Finding a wanted maximum gap near the Fermi level among point defects in crystals that contain iron

The task is to find, among 9 point defects in crystals that contain iron, a crystal with a maximum gap near the Fermi level of 0.5 eV, within 0.1 eV. Each candidate is calculated in turn with r2SCAN in the unnamed code.

Earlier work has given us the change in volume per atom for all candidates, shown in the following table.

| candidate | crystal structure | defect | change in volume (%) |
|---|---|---|---|
| LiLa2FeO6 | R-3 | Ba-doped, cell of 40 atoms | 1.01 |
| BiFeO3 | R3c | Ag-doped, cell of 30 atoms | -3.36 |
| La3FeO6 | R3 | 16.7% N | -0.41 |
| FePS | P2_1/c | Mn-doped, cell of 36 atoms | 0.74 |
| Nb2FePtSn2 | I-42d | P-doped, cell of 24 atoms | -1.89 |
| Ti2FeCuO6 | R3 | Ga-doped, cell of 40 atoms | -0.52 |
| CsFeS2 | Immm | P-doped, cell of 32 atoms | -0.08 |
| ScFeBi2O6 | R3 | 16.7% Cl | 21.33 |
| CrFeO3 | R-3 | Cd-doped, cell of 40 atoms | 1.60 |

Among point defects in crystals that contain iron, a larger change in volume per atom has mostly gone with a larger maximum gap near the Fermi level in earlier results, which helps us decide what to try. For Ba-doped LiLa2FeO6, the first candidate, we obtain 1.2 eV. Too high. We move to Ag-doped BiFeO3, whose change in volume per atom is smaller at -3.36 %, and get 0.6 eV. That meets the target of 0.5 eV, and this crystal is the one we were after.